Targeting a given electronic permittivity within crystals of three elements

To find a crystal with an electronic permittivity of 2.84 within 0.50 among 14 crystals of three elements, candidates are calculated one after another with LDA in VASP 6.6.1. For each candidate, the minimum direct gap is known from earlier calculations and appears in the following table.

| candidate | structure | minimum direct gap (eV) |
|---|---|---|
| LiNbO3 | R3c | 3.474 |
| NaTaO2 | P6_3/mmc | 1.500 |
| HfRhSb | half-Heusler | 1.831 |
| ZrPtGe | half-Heusler | 1.870 |
| Na3PS4 | P-42_1c | 1.965 |
| KHF2 | I4/mcm | 7.294 |
| HfSi2N4 | R3m | 2.404 |
| Zr2SN2 | P6_3/mmc | 1.557 |
| ZrSnO4 | Cmmm | 2.224 |
| HfSnO4 | Cmmm | 2.421 |
| MgZnSe2 | R3m | 1.582 |
| CaZnO2 | P3m1 | 1.690 |
| Mg3ZnO4 | P3m1 | 2.176 |
| Sr2IBr3 | P-6m2 | 2.925 |

Within crystals of three elements, those with a larger minimum direct gap have mostly shown a lower electronic permittivity in earlier results, and the selection follows this rule.

1. Calculation starts with Zr2SN2, whose electronic permittivity comes out at 9.82.
2. This is too high, so a crystal with a larger minimum direct gap is next: Sr2IBr3, with 2.925 eV. It gives 2.85.

The search therefore ends here, with this crystal as the one sought.